Working out the share of Ta replaced by V needed for a given lattice parameter a in Ta2O5 (C2/c)

We wanted to find the share of Ta replaced by V at which Ta2O5 (C2/c) had a lattice parameter a of 12.7562 Å, give or take 0.0500 Å. For that we ran BEEF-vdW in VASP. Only the settings 0, 25, 50, 75 and 100 % are admissible for the calculations.

Our first try was at 0 %, which came out at 12.9433 Å. That first run, at the outermost setting, gave a value that was too high. Nothing lay past it, so we went the other way to 50 %, and the result was 12.5309 Å. A straight line through the last two runs reached the target at about 23 %. The nearest setting available was 25 %, and it gave 12.7376 Å. That fell inside the tolerance, and we were done after three runs.